Which of 8 crystals that contain cadmium reaches a mean nearest-neighbour distance of 2.6627 Å within 0.0200 Å? We answer this by calculating each candidate in turn with rMS-RPBEl in VASP 6.6.1.

We start from the mean atomic mass, which the table gives for each candidate.

| candidate | structure | mean atomic mass (u) |
|---|---|---|
| Cd3HgO4 | Pm-3m | 75.2 |
| Be5CdTe6 | P31m | 76.9 |
| MgCdS2 | P3m1 | 50.2 |
| CdTe | rock salt | 120.0 |
| CdSe | rock salt | 95.7 |
| Zn5CdTe6 | P31m | 100.4 |
| CdHg3O4 | Pm-3m | 97.3 |
| CdTe | zinc blende | 120.0 |

Among crystals that contain cadmium, a higher mean atomic mass mostly goes with a larger mean nearest-neighbour distance, according to earlier results. The search uses this to pick the next candidate.

Our first calculation, on MgCdS2, returns 2.5043 Å. Too low. The next candidate, Cd3HgO4, has a higher mean atomic mass (75.2 u) and yields 2.4064 Å. Cd3HgO4 breaks the rule of thumb, since its result moves away from the target. Other factors besides the mean atomic mass matter, so the search continues. Since the value lies below the target, we choose a higher mean atomic mass and calculate Zn5CdTe6 (100.4 u), which gives 2.6702 Å. That matches the target of 2.6627 Å, and the search stops after three runs.